A search among crystals of four elements for a given effective hole mass

The search covers 13 crystals of four elements, with an effective hole mass of 0.420 mₑ, within 0.040 mₑ, as the aim. One candidate at a time is calculated with r2SCAN in VASP. The following table gives, for each candidate, the band gap obtained in earlier calculations.

| candidate | structure | band gap (eV) |
|---|---|---|
| Zn4CdTe4Se | R3m | 0.81 |
| Na2Cu2TeSe | P4mm | 0.75 |
| SiGe2SnO8 | Pmm2 | 2.63 |
| Na2MgSiO4 | C222_1 | 4.46 |
| CdSnTeSe | Ima2 | 0.35 |
| ZnAlGaS4 | I-4 | 3.52 |
| Al2InAsP2 | I-4m2 | 1.84 |
| La2AlBiO6 | P-6m2 | 2.58 |
| LuYAl2O6 | P2_1/c | 3.56 |
| Mg2SiPbP4 | I-4 | 1.11 |
| TiSnPb2O6 | Pmm2 | 2.75 |
| Al2Ag2TeSe3 | C2 | 1.68 |
| Pb2CBr2O3 | P4/mbm | 3.24 |

Among crystals of four elements, a larger band gap has mostly come with a larger effective hole mass in earlier results, which guides the selection.

1. For ZnAlGaS4, the first candidate, the effective hole mass comes out as 0.563 mₑ.
2. Since the result lies above the target, the next candidate should have a smaller band gap. The choice is TiSnPb2O6 (2.75 eV), giving 0.605 mₑ.
3. The rule of thumb fails for TiSnPb2O6, whose result moved away from the target, so more than the band gap is at work. The search goes on. Since the result lies above the target, the next candidate should have a smaller band gap. The choice is La2AlBiO6 (2.58 eV), giving 1.057 mₑ.
4. Against expectation from the band gap, the result for La2AlBiO6 lies further from the target. Further candidates follow. Since the result is too high, Al2Ag2TeSe3 is taken next, with its smaller band gap of 1.68 eV. It gives 0.423 mₑ.

With this value inside the tolerance, the search is complete after four runs.